Finding the biaxial strain in the (0001) plane that gives LaY (WC type) a chosen volume per atom

Here we look for the biaxial strain in the (0001) plane at which the volume per atom of LaY (WC type) equals 33.83 Å³, within 0.08 Å³, based on PBEsol calculations in VASP. Runs are available only at the following settings: 0, +1.2, +2.4 and +3.6 %.

The first calculation is done at 0 % and comes out at 32.79 Å³.

So far the result is too low. It is known that stretching a crystal usually gives it more volume, which points the search toward +2.4 %. That run gives 33.86 Å³.

That falls within the tolerance, which completes the search in two runs.